We have 9 crystals that contain cadmium and want one with a maximum zone-centre phonon frequency without LO shift of 535 cm⁻¹, give or take 10 cm⁻¹. Each candidate gets its own PBEsol calculation in the unnamed plane-wave code.

The table below shows the bulk modulus of every candidate, taken from earlier calculations.

```
candidate   structure  bulk modulus (GPa)
Al3Cd           P-6m2                  75
ZnCd4Te4Se      I-4m2                  45
Zn4CdSe2S3        R3m                  68
Cd3Hg2Te5         R3m                  42
Zn2CdHgS4         R3m                  67
CdHg4S5         I-4m2                  60
In2CdSiO6         R-3                 158
Mg2Zn2CdS5       Imm2                  66
ZnCd3HgS5          Cm                  64
```

Earlier results for crystals that contain cadmium show that those with a higher bulk modulus mostly have a higher maximum zone-centre phonon frequency without LO shift as well. This trend guides the choice of candidates.

For CdHg4S5, the first candidate, the calculation returns 273 cm⁻¹.

Since the value lies below the target, we choose Al3Cd for its higher bulk modulus, 75 GPa. Its result is 305 cm⁻¹.

The result falls short. The next candidate, In2CdSiO6, has a higher bulk modulus of 158 GPa and yields 712 cm⁻¹.

Here the trail runs out. To reach 535 cm⁻¹, the crystal should have a bulk modulus between 75 GPa and 158 GPa, judging by the results so far and the rule that steers the search. None of the remaining candidates lies in that range. The nearest result comes from In2CdSiO6, which reaches 712 cm⁻¹.